At which thickness of a film with (11-20) faces does the mean nearest-neighbour distance of Al2SbAs (P3m1) reach 2.492 Å, within 0.001 Å? This is answered here by calculations with PET-MAD-S 1.6 in UPET. For reference, the available settings are 6.3, 8.4, 10.4 and 12.5 Å, and no others.

Starting at 12.5 Å, the calculation gives 2.498 Å. A value above the target at the outermost setting leaves settings on one side only. The next, 8.4 Å, yields 2.484 Å. The results at 8.4 Å and 12.5 Å fall on either side of the target. A run at 10.4 Å, in between, gives 2.492 Å. With 2.492 Å at 10.4 Å, the target is met.